This section describes a search among 12 sheets that contain zirconium for a minimum direct gap of 1.133 eV, allowing 0.040 eV. Candidates are calculated one at a time with rev-vdW-DF2 in VASP.

Earlier calculations provide the mean nearest-neighbour distance of every candidate. These values are collected in the following table.

| candidate | form | mean nearest-neighbour distance (Å) |
|---|---|---|
| ZrPtSe2S2 | 2 layers | 2.48 |
| ZrSn2S6 | 2 layers | 2.57 |
| ZrHf2TiSe8 | single layer | 2.61 |
| ZrSn2Se3S3 | single layer | 2.61 |
| ZrSe3 | single layer | 2.57 |
| ZrI2 | single layer | 2.93 |
| ZrS2 | 2 layers | 2.57 |
| ZrSe2 | 2 layers | 2.70 |
| ZrSnS4 | single layer | 2.57 |
| ZrHf2Se6 | single layer | 2.67 |
| ZrSO | single layer | 2.28 |
| ZrS3 | single layer | 2.35 |

For sheets that contain zirconium, earlier results indicate that the minimum direct gap is mostly smaller where the mean nearest-neighbour distance is larger. The choice of candidates follows this trend. For ZrSn2Se3S3, the first candidate, the calculation yields 0.735 eV. We are below the target, so a crystal with a smaller mean nearest-neighbour distance comes next. For ZrPtSe2S2, with 2.48 Å, the value is 0.790 eV. Since the value is too low, we choose ZrS3, which has a smaller mean nearest-neighbour distance of 2.35 Å. The calculation yields 1.180 eV. At this point the search has come up empty. Read through the rule that steered the search, the results so far suggest that the crystal we want should have a mean nearest-neighbour distance between 2.35 Å and 2.48 Å. None of the candidates we have not yet tried has a value in that window. Of all the crystals computed, ZrS3 came closest, at 1.180 eV.